The task is to find one of 11 crystals of space group I-42d that contain tellurium whose lattice parameter c is 12.6513 Å, within 0.1000 Å. The lattice parameter c is obtained from calculations with PET-MAD-S 1.6 in UPET, made for a single candidate at a time. The table below lists the mean atomic mass, already known, for each of the candidates.

<table>
<tr><th>candidate</th><th>mean atomic mass (u)</th></tr>
<tr><td>YCuTe2</td><td>101.9</td></tr>
<tr><td>GaAuTe2</td><td>130.5</td></tr>
<tr><td>AlAgTe2</td><td>97.5</td></tr>
<tr><td>CaLa2Te4</td><td>118.3</td></tr>
<tr><td>LiGaTe2</td><td>83.0</td></tr>
<tr><td>TlCuTe2</td><td>130.8</td></tr>
<tr><td>AlCuTe2</td><td>86.4</td></tr>
<tr><td>LiAlTe2</td><td>72.3</td></tr>
<tr><td>KGaTe2</td><td>91.0</td></tr>
<tr><td>AlAuTe2</td><td>119.8</td></tr>
<tr><td>GaCuTe2</td><td>97.1</td></tr>
</table>

The candidates are chosen with a rule drawn from earlier results for crystals of space group I-42d that contain tellurium, in which those with a higher mean atomic mass have mostly shown a larger lattice parameter c. The search starts with GaAuTe2, and the result is 12.1553 Å. As the last result is too low, we move to TlCuTe2, whose mean atomic mass is higher at 130.8 u, and obtain 12.6170 Å. With this value inside the tolerance, the crystal in question has been found.